Using GPAW at the r2SCAN level, we calculate the ionisation energy of 11 films with (100) faces one at a time until a value of 5.6 eV, within 0.1 eV, is found.

The candidates are listed below together with their band gap, as obtained in earlier calculations.

```
candidate	crystal structure	film	band gap (eV)
Cd2SeS(100)	Pmn2_1	6.4 Å	2.0
AlInTl2Se4(100)	I-42m	8.0 Å	1.3
GaTlTe2(100)	I4/mcm	12.5 Å	1.0
NaZnSb(100)	P4/nmm	8.8 Å	0.5
ZrHfO4(100)	Cmmm	10.2 Å	3.0
Si3Ge(100)	Pmn2_1	5.9 Å, H-capped	2.4
GaIn2SbAs2(100)	Imm2	8.6 Å	1.3
GaIn4As5(100)	I-4	19.0 Å	1.0
BaTeS2(100)	P-42_1m	7.2 Å	1.8
Cd2TeSe(100)	Pmn2_1	4.5 Å	2.3
AlGa2Sb2As(100)	Imm2	8.6 Å	0.8
```

The choice of candidates is guided by the observation, from earlier results for films with (100) faces, that a larger band gap tends to coincide with a higher ionisation energy. For the first candidate, GaIn2SbAs2(100), the calculated ionisation energy is 5.1 eV. As this falls short of the target, a crystal with a larger band gap is chosen next: BaTeS2(100), with 1.8 eV, which gives 5.7 eV. As this matches the target within the tolerance, the crystal sought has been found and the search terminates.